For Ti2FeS4 (spinel), the pressure is varied until the mean nearest-neighbour distance equals 2.250 Å within 0.003 Å. Each run uses PBEsol in GPAW 26.7.0. For this search, runs are limited to 0, 2, 4 and 6 GPa.

At 0 GPa, the first calculation yields 2.261 Å. 4 GPa is chosen next because the value so far is too high and pressure usually brings the atoms closer together. It gives 2.229 Å. A straight line through the last two runs reaches the target at about 1.4 GPa. The nearest available setting is 2 GPa, which gives 2.244 Å. Neither 0 GPa nor 2 GPa reaches the tolerance, although the target of 2.250 Å lies between their results and the two settings are neighbours. The search therefore ends without a match. Closest: 2 GPa, with 2.244 Å. By linear interpolation, the target would be reached at about 1.3 GPa.